Among 12 crystals of space group I-4m2 that contain sulfur, which one has a density of 5.3 g/cm³, within 0.1 g/cm³? I find out with PBE calculations in VASP, one crystal at a time.

For each candidate I already have the mean atomic mass, shown in the table below.

| candidate | mean atomic mass (u) |
|---|---|
| RbZn2AsS | 64.64 |
| Cd5TeSe2S2 | 91.17 |
| Zn5TeSe2S2 | 67.66 |
| RbCd2AsS | 83.45 |
| Hg5TeSe2S2 | 135.26 |
| Sc2GeS4 | 41.54 |
| SnSb2Te2S2 | 97.36 |
| MgCd2S3 | 57.55 |
| Hg5TeS4 | 125.88 |
| ScGaGeS4 | 45.08 |
| GeBiSbS4 | 75.94 |
| Zn4CdS5 | 53.42 |

Earlier results for crystals of space group I-4m2 that contain sulfur show that those with a higher mean atomic mass mostly have a higher density. I use this to choose the next candidate.

I start with Zn5TeSe2S2. The calculation gives 4.8 g/cm³.

The result is below the target. I therefore choose GeBiSbS4, with a higher mean atomic mass of 75.94 u, and get 5.2 g/cm³.

That fits 5.3 g/cm³ within the tolerance, and the search ends after two runs.